## Strain along [100] under uniaxial stress required for a target minimum direct gap in ZrTiPb2O6 (P4mm)

At which strain along [100] under uniaxial stress does the minimum direct gap of ZrTiPb2O6 (P4mm) come to 1.885 eV, within 0.006 eV? Calculations with PBE in CP2K answer this. The calculations were performed on crystal structures previously relaxed with PBEsol. Only the settings -0.75, 0, +0.75 and +1.5 % can be used for the calculations.

The first run, at 0 %, gives 1.953 eV.

The value is above the target. With only one run it is not yet clear which direction lowers it, so the next run is at +1.5 %, which gives 1.885 eV.

This is within the tolerance, so the search ends here after two runs.